**Selecting a crystal by change in volume per atom from among lead-doped crystals**

Among 10 lead-doped crystals, we look for one whose change in volume per atom lies within 0.10 % of 1.87 %. The calculations use the unnamed code at the r2SCAN level, one candidate at a time.

Values of distance to the site's neighbours from earlier calculations are available for all candidates:

```
candidate  crystal structure                      defect  mean distance to neighbours (Å)
BaZnPdSb2             P4/nmm  Pb-doped, cell of 30 atoms                            2.827
AgInTe2                I-42d  Pb-doped, cell of 32 atoms                            3.005
CuAsS                   Pnma  Pb-doped, cell of 48 atoms                            2.704
SrCaSb                I4/mmm  Pb-doped, cell of 30 atoms                            3.406
MgPt5P                P4/mmm  Pb-doped, cell of 28 atoms                            2.873
Ga5As2P3                 R3m  Pb-doped, cell of 30 atoms                            2.701
AlPt3                 I4/mcm  Pb-doped, cell of 32 atoms                            2.860
GaPt5P                P4/mmm  Pb-doped, cell of 28 atoms                            2.886
Li2NbBiO6                 R3  Pb-doped, cell of 70 atoms                            2.275
Zr2HfTiN4               P2/m  Pb-doped, cell of 32 atoms                            2.441
```

Among lead-doped crystals, a larger distance to the site's neighbours has mostly gone with a smaller change in volume per atom in earlier results. The search uses this to decide which candidate to try.

The search starts with Pb-doped SrCaSb. Its change in volume per atom comes out at 0.16 %.

The last result is short of the target, so the search moves to Pb-doped MgPt5P, which has a smaller distance to the site's neighbours (2.873 Å). It returns 1.88 %.

With this result inside the tolerance, the crystal sought has been found.